# Locating the strain along [11-20] under uniaxial stress at which Hf5Al2C3 (R-3m) reaches a target volume per atom

Target: a volume per atom of 15.555 Å³ for Hf5Al2C3 (R-3m), within 0.020 Å³. Variable: strain along [11-20] under uniaxial stress. Method: PBE in VASP. The available settings are limited to -3.6, -2.4, -1.2 and 0 %.

Starting at 0 %, the calculation gives 15.906 Å³. The result so far is too high, and stretching a crystal usually gives it more volume. This points to -2.4 %, which gives 15.669 Å³.

From a straight line through the two latest results, the target is expected near -3.6 %. At -3.6 %, the nearest setting available, the result is 15.551 Å³. The target was 15.555 Å³. This result is within tolerance, and the search stops here.

The following table lists each of the runs above in the order in which they were carried out.

| strain (%) | volume per atom (Å³) |
|---|---|
| 0 | 15.906 |
| -2.4 | 15.669 |
| -3.6 | 15.551 |